Crystals that contain titanium screened for a target density

Which of 12 crystals that contain titanium has a density of 3.4 g/cm³, to within 0.3 g/cm³? Candidates are calculated one after another with r2SCAN in VASP 6.6.1.

The values of the mean atomic mass, known beforehand for all candidates, are given in the table below.

| candidate | mean atomic mass (u) |
|---|---|
| TiAl3 (C2/m) | 32 |
| Ti3SiC2 (P6_3/mmc) | 33 |
| TiNiSi (half-Heusler) | 45 |
| Ba2TiPbO6 (Pmm2) | 63 |
| Ti3Nb2V2N7 (R3m) | 38 |
| Ti2TaPd3Ge3 (Amm2) | 90 |
| ZrTiTa2Si4 (Pm) | 77 |
| TiTaVC3 (Imm2) | 53 |
| HfTiTaN3 (P-3m1) | 75 |
| TiPt8 (I4/mmm) | 179 |
| TiSi2O6 (C2) | 22 |
| Hf3TiS4 (Fmm2) | 89 |

Previous results for crystals that contain titanium suggest that the density is mostly higher when the mean atomic mass is higher, and the candidates are chosen accordingly.

1. Ti3SiC2 is taken as the starting candidate, and its density is found to be 4.5 g/cm³.
2. That is too high, so the next candidate has a lower mean atomic mass: TiSi2O6, at 22 u. It gives 2.6 g/cm³.
3. Linear estimation from the two latest results points to a mean atomic mass near 27 u. The remaining candidate closest to this is TiAl3 (32 u), for which the result is 3.3 g/cm³.

The result is within the tolerance, and the search ends with this crystal.